This search aimed to find, among 11 films with (010) faces, one whose ionisation energy came within 0.07 eV of 5.49 eV. Each candidate was calculated in turn with PBEsol using GPAW 26.7.0.

Before the search, the band gap of every candidate was available from earlier work, and these values were tabulated as follows.

```
candidate           crystal structure              film  band gap (eV)
Cs3Rb3IBr2Cl3(010)               Cmm2             8.7 Å           3.86
Zn2SO(010)                         Cm             5.2 Å           2.17
MnZnCdTe3(010)                   Imm2             8.8 Å           0.47
Pb6Te3Se2S(010)                  C2/m            13.2 Å           0.67
YTlBr4(010)                      Cmmm             5.2 Å           3.23
MgGeAs2(010)                   Pna2_1            12.6 Å           1.05
AlGa2Sb2As(010)                  Imm2             4.2 Å           1.07
SiGeN2O(010)                       Cm             8.9 Å           1.96
CsI3(010)                        Pnma            17.0 Å           1.78
SiGe5(010)                       Imm2  18.0 Å, H-capped           0.54
BiSbSe3(010)                       Cc            14.9 Å           0.66
```

In selecting candidates, I relied on the trend found earlier for films with (010) faces: those with a larger band gap mostly showed a higher ionisation energy.

The first candidate was MnZnCdTe3(010), whose ionisation energy came out as 4.73 eV. To bring the value up, the search moved to a larger band gap: CsI3(010), with 1.78 eV, gave 5.62 eV. To bring the value down, the search moved to a smaller band gap: AlGa2Sb2As(010), with 1.07 eV, gave 4.96 eV. The closest value obtained was 5.62 eV, for CsI3(010). The results up to that point, read together with the rule used to choose candidates, indicated that the wanted crystal would have a band gap between 1.07 eV and 1.78 eV. Because no remaining candidate had a band gap within that range, the search was concluded after three runs without a match.